# Search for the thickness of a film with (11-20) faces that gives Ga2In2As3P (R3m) a target ionisation energy

The question is at which thickness of a film with (11-20) faces the ionisation energy of Ga2In2As3P (R3m) reaches 5.14 eV, within 0.02 eV. Calculations with LDA in Quantum ESPRESSO 7.5 answer it. Only the settings 4.1, 6.1, 8.2 and 10.2 Å are available for runs.

Run 1: 4.1 Å. Result: 5.45 eV. The first run used a setting at one end of the range. Its result was too high. Only settings on one side now remain. The next run uses 6.1 Å. It gives 5.24 eV.

The target is still ahead in the same direction. The run at 8.2 Å gives 5.22 eV. The last step went the right way but not far enough. The next run is at 10.2 Å, further on. It gives 5.14 eV. The target of 5.14 eV is met within the tolerance. The search stops here.